For ScAlGaInO6 (R3), the biaxial strain in the (0001) plane is sought at which the mean nearest-neighbour distance equals 1.9416 Å to within 0.0020 Å. The calculations use PBEsol in Quantum ESPRESSO 7.5. Runs can be carried out at the following settings only: -2.25, -1.5, -0.75 and 0 %.

At 0 %, the first calculation yields 1.9528 Å.

It is known that stretching a crystal usually moves its atoms apart. With the current value too high, this points to −1.5 % as the next setting, which gives 1.9376 Å.

The runs at −1.5 % and 0 % lie on either side of the target. The next run, at −0.75 %, gives 1.9451 Å.

Result: no setting found. The target (1.9416 Å) lies between the values from −1.5 % and −0.75 %, two neighbouring settings, and both miss the tolerance. The closest value is 1.9451 Å, from −0.75 %. A linear estimate between them gives about −1.10 %.